Sought is a crystal among 8 crystals that contain copper whose Fermi velocity lies within 0.10 ×10⁵ m/s of 1.09 ×10⁵ m/s. Calculations use PBEsol in PySCF, one candidate after another. The crystal structures were relaxed beforehand with another method, PBE. For all candidates, the mean atomic mass is given below:

| candidate | mean atomic mass (u) |
|---|---|
| Cu2IN (P-4m2) | 67.0 |
| AlCuO2 (P3m1) | 30.6 |
| Cu2NCl (P-4m2) | 44.1 |
| Cu2Pt (P-3m1) | 107.4 |
| Al2CoCu (Heusler) | 44.1 |
| CuScO2 (P4/mmm) | 35.1 |
| InCuO2 (P4mm) | 52.6 |
| AlCuO2 (P4mm) | 30.6 |

To choose the next candidate, use the trend seen earlier for crystals that contain copper: those with a higher mean atomic mass mostly have a higher Fermi velocity.

The first candidate is Al2CoCu, with a Fermi velocity of 5.39 ×10⁵ m/s. That is too high, so a crystal with a lower mean atomic mass comes next: AlCuO2 (P3m1), with a mean atomic mass of 30.6 u. It gives 1.15 ×10⁵ m/s. Here the crystal meets the target of 1.09 ×10⁵ m/s, and no further candidates need checking.